Looking among 15 crystals that contain selenium for an elastic constant C11 of 13 GPa within 3 GPa. Elastic constant C11 is calculated for one candidate at a time, with HSE06 in VASP. Volume per atom for each candidate, from earlier calculations:

```json
[
  {"candidate": "Mg2AlAgSe4", "structure": "I-42m", "volume per atom (Å³)": 25.516},
  {"candidate": "Cd2SeS", "structure": "I-42d", "volume per atom (Å³)": 27.209},
  {"candidate": "GaAgSe2", "structure": "I-42d", "volume per atom (Å³)": 25.078},
  {"candidate": "AlCuSe2", "structure": "I-42d", "volume per atom (Å³)": 21.888},
  {"candidate": "Na2Se", "structure": "Pn-3m", "volume per atom (Å³)": 40.797},
  {"candidate": "Ga2SiSe", "structure": "I-42d", "volume per atom (Å³)": 23.146},
  {"candidate": "Ag2Se", "structure": "Pn-3m", "volume per atom (Å³)": 30.848},
  {"candidate": "AlCd2AgSe4", "structure": "I-42m", "volume per atom (Å³)": 26.845},
  {"candidate": "MgCdSe2", "structure": "P-4m2", "volume per atom (Å³)": 27.610},
  {"candidate": "Au2Se", "structure": "Pn-3m", "volume per atom (Å³)": 28.712},
  {"candidate": "Ca2InAgSe4", "structure": "I-42m", "volume per atom (Å³)": 31.925},
  {"candidate": "ScCuSe2", "structure": "R-3m", "volume per atom (Å³)": 25.321},
  {"candidate": "GaBiSeO6", "structure": "P312", "volume per atom (Å³)": 11.982},
  {"candidate": "GaCuSe2", "structure": "I-42d", "volume per atom (Å³)": 22.170},
  {"candidate": "ZrSiSe4", "structure": "I4_1/amd", "volume per atom (Å³)": 24.724}
]
```

For crystals that contain selenium, earlier results link a larger volume per atom mostly to a lower elastic constant C11, which guides the next choice.

GaBiSeO6 first: 297 GPa. The result is too high, so Na2Se follows, its volume per atom larger at 40.797 Å³. Result 12 GPa. This crystal meets the target of 13 GPa within tolerance. Search ends.